# Searching crystals that contain hafnium for a target density

We searched 15 crystals that contain hafnium for a density of 5.5 g/cm³ within 0.4 g/cm³, calculating one candidate at a time with AM05 in Quantum ESPRESSO.

Known values of the mean atomic mass for the candidates:

```
candidate     structure  mean atomic mass (u)
Hf3CuN4           Pm-3m                  81.9
Zr2HfCN2           P3m1                  66.8
HfTa2       cubic Laves                 180.1
Ba2HfTiO6         Fm-3m                  59.7
HfSi5N8           F-43m                  30.8
HfSiC2            P-4m2                  57.6
HfSnS4             Cmmm                  70.9
ZrHfO4            P-4m2                  55.6
HfTaN2            P-3m1                  96.9
HfTiO4          P-42_1m                  48.4
Zr3HfSe8          P-43m                  90.3
MgHf3N4           Pm-3m                  77.0
HfPdSi     half-Heusler                 104.3
ZrHfO4             Cmmm                  55.6
HfGeO4          P-42_1m                  52.5
```

Among crystals that contain hafnium, a higher mean atomic mass has mostly gone with a higher density in earlier results. The choice follows this.

1. For Ba2HfTiO6, the first candidate, the result is 7.4 g/cm³.
2. Too high. Next is HfSi5N8, with the lower mean atomic mass of 30.8 u, giving 5.6 g/cm³.

That matches 5.5 g/cm³ within tolerance, and this crystal is the one looked for, found after two runs.